**Pressure needed for the target band gap of LiCuCl2 (R-3m)**

At which pressure does the band gap of LiCuCl2 (R-3m) come to 4.326 eV, within 0.040 eV? We answer this with HSE06 calculations in the unnamed code. Relaxation of the structures was done earlier, with r2SCAN. Only the settings 0, 3, 6, 9 and 12 GPa are available for runs.

Starting at 0 GPa gives 3.962 eV. Since the first run, at an extreme setting, came out too low, settings on only one side are left. Next: 6 GPa, giving 4.420 eV. The results at 0 GPa and 6 GPa bracket the target. A run at 3 GPa, between the two, gives 4.204 eV. The target of 4.326 eV lies between the results for 3 GPa and 6 GPa, which are neighbouring settings, but neither result is within tolerance. The closest is 6 GPa, with 4.420 eV. A straight line between the two results reaches the target at about 4.7 GPa.